For AlIn2Cu3O6 (C2/m), which pressure brings the minimum direct gap to 1.28 eV, within 0.02 eV? Each trial is a PBE calculation in Quantum ESPRESSO. The available settings are 0, 3, 6 and 12 GPa. There are no runs at any other setting.

The first calculation, at 3 GPa, yields 1.25 eV. That is too low, and one run does not tell us which way to go. So a second run at 6 GPa: it gives 1.33 eV. So the target of 1.28 eV is bracketed by the neighbours 3 GPa and 6 GPa, yet both fall outside the tolerance. That ends the search with no setting found. 3 GPa is closest, giving 1.25 eV. On a straight line between the two, the target would sit at about 4.1 GPa.